**Searching crystals with the half-Heusler structure for a target Young's modulus**

Question: which of 10 crystals with the half-Heusler structure reaches a Young's modulus of 192 GPa, within 5 GPa? Candidates are taken one by one and calculated with PBE in CP2K 2026.2. The table below collects the mean nearest-neighbour distance for every candidate, as found in earlier calculations.

```
candidate  mean nearest-neighbour distance (Å)
TiNiSb                                    2.59
TiOsTe                                    2.68
LuNiBi                                    2.79
GaAgSi                                    2.65
TaFeSb                                    2.58
TiNiGe                                    2.46
LuNiSb                                    2.73
CoPtSi                                    2.43
LaPtBi                                    3.03
HfNiSi                                    2.50
```

Earlier results for crystals with the half-Heusler structure show that those with a larger mean nearest-neighbour distance mostly have a lower Young's modulus. This guides the choice of the next candidate.

We start with GaAgSi. Its Young's modulus comes out as 10 GPa.

Since the value lies below the target, we take CoPtSi, whose mean nearest-neighbour distance is smaller at 2.43 Å. Its result is 193 GPa.

The result is within the tolerance. This is the crystal we were searching for.